Among 9 crystals of two elements, one with a band gap of 11.862 eV (tolerance 0.400 eV) is sought. The band gap is calculated candidate by candidate using RS-DDH in VASP 6.6.1. These calculations start from structures that had already been relaxed with HSE06+D3. For each candidate, the mean atomic mass is known in advance:

| candidate | mean atomic mass (u) |
|---|---|
| CS2 (Pbcn) | 25 |
| HgCl2 (Pnma) | 90 |
| CO2 (Pbcn) | 15 |
| HgF (I4/mmm) | 110 |
| Sb2Se3 (Pnma) | 96 |
| CO2 (Cmce) | 15 |
| Se2C (Pbcn) | 57 |
| Te2C (Pbcn) | 89 |
| GaSe (P-6m2) | 74 |

Among crystals of two elements, a higher mean atomic mass has mostly gone with a smaller band gap in earlier results. The search uses this to pick the next candidate.

1. The first calculation, for Se2C, gives a band gap of 4.153 eV.
2. This is too low, so a crystal with a lower mean atomic mass is tried next: CO2 (Cmce), whose mean atomic mass is 15 u. It gives 11.613 eV.

With 11.613 eV, CO2 (Cmce) meets the target of 11.862 eV. This required two runs in all.